Which of 10 sheets that contain iodine has an ionisation energy of 6.1 eV, within 0.1 eV? We calculate the ionisation energy for one candidate at a time, with HSE06@PBE in GPAW. The geometries are those relaxed with PBEsol, not with the method used for the values. Earlier work gives us the band gap for all candidates. The table collects them.

```
candidate,band gap (eV)
GeI2,2.80
ZrIN,1.71
MgCdI4,3.23
CaI2,5.07
SnI2,2.64
Mg2Cd2I5Cl3,3.05
PbI2,3.19
BiI3,3.30
AsI3,2.92
BiSbI6,2.94
```

For sheets that contain iodine, earlier results link the two properties: when the band gap is larger, the ionisation energy is mostly higher. We choose candidates with this in mind.

1. First we calculate Mg2Cd2I5Cl3. We get 6.6 eV.
2. Above the target. Next comes SnI2, with a smaller band gap of 2.64 eV. It gives 6.1 eV.

This crystal fits the target of 6.1 eV. We end the search here.